Screening of crystals that contain caesium for a target maximum zone-centre phonon frequency without LO shift

To identify which of 12 crystals that contain caesium reaches a maximum zone-centre phonon frequency without LO shift of 160 cm⁻¹ within 30 cm⁻¹, the maximum zone-centre phonon frequency without LO shift is calculated candidate by candidate with SevenNet-l3i5 as implemented in SevenNet. The table below lists the known mean atomic mass of each candidate.

| candidate | structure | mean atomic mass (u) |
|---|---|---|
| Cs3HoBr6 | Fm-3m | 104.31 |
| Cs2RbI3 | I4/mmm | 122.00 |
| CsInSn2O6 | P4/mmm | 58.11 |
| CsSrNbWO6 | F-43m | 59.33 |
| Cs4PtRuF12 | P-3m1 | 58.65 |
| CsO2 | I4/mmm | 54.97 |
| CsZr2InO6 | P4/mmm | 52.62 |
| Cs3K2AgSb2 | R-3m | 103.54 |
| Cs2AgPBr6 | P4/mmm | 88.41 |
| CsZr2BiO6 | P4/mmm | 62.03 |
| Cs3NbAl2C3 | P-62m | 64.63 |
| Cs2GeSnI6 | P4/m | 121.86 |

For crystals that contain caesium, it is known from earlier results that the maximum zone-centre phonon frequency without LO shift is mostly lower where the mean atomic mass is higher. This relation served as a guide in the search.

The search is begun with CsO2, giving 1109 cm⁻¹. The result lies above the target. Accordingly, Cs2RbI3, whose mean atomic mass of 122.00 u is higher, is calculated next and gives 61 cm⁻¹. A straight line through the last two results places the target at a mean atomic mass of about 115.67 u. Of the remaining candidates, Cs2GeSnI6 comes nearest (121.86 u) and gives 126 cm⁻¹. The result lies below the target. Accordingly, Cs3HoBr6, whose mean atomic mass of 104.31 u is lower, is calculated next and gives 167 cm⁻¹. This crystal meets the target within the tolerance and is thus the one being looked for.